In this search, the setting that changes is the biaxial strain in the (0001) plane, and the goal is a strain normal to the plane of 1.517 % for Zn2GeSnO6 (R3), within 0.100 %. All runs use rigid-ion Morse in LAMMPS 22 Jul 2025. The calculations can only be carried out at a fixed set of settings, namely -2.4, -1.2, +1.2 and +2.4 %.

A first calculation at -1.2 % yields 0.765 %.

The value so far is too low. Since a crystal that is stretched in a plane usually gets thinner across it, the next setting to try is -2.4 %, on the side this points to. It gives 1.574 %.

This run, at -2.4 %, gives 1.574 % and meets the target. In all, two runs were needed.

The runs also allow an interpolated estimate: exactly 1.517 % at about -2.32 %.